Among 12 crystals of space group P6_3mc, a crystal with a bulk modulus of 169 GPa, within 6 GPa, was sought. Candidates were calculated one after another with PET-OMAD-S in UPET 0.3.1. The mean nearest-neighbour distance of each candidate was already known from earlier calculations and is listed below.

| candidate | mean nearest-neighbour distance (Å) |
|---|---|
| NbAlWC | 2.288 |
| NaSnAs | 2.807 |
| NaSnN | 2.296 |
| NaSnP | 2.713 |
| LaCdGe | 2.815 |
| KSnP | 2.810 |
| HgS | 2.542 |
| HfSiC2 | 1.951 |
| ZnS | 2.319 |
| HgZnTe2 | 2.681 |
| BeHgS2 | 2.190 |
| NbGaC2 | 2.017 |

For crystals of space group P6_3mc, a larger mean nearest-neighbour distance had mostly coincided with a lower bulk modulus in earlier results, so candidates were selected with this in mind.

The calculation for HgZnTe2, the first candidate, gave 44 GPa.

Since the result was too low, the next candidate was chosen with a smaller mean nearest-neighbour distance. This was HfSiC2 (1.951 Å), which gave 168 GPa.

This crystal therefore matched the target of 169 GPa, and the search was complete after two runs.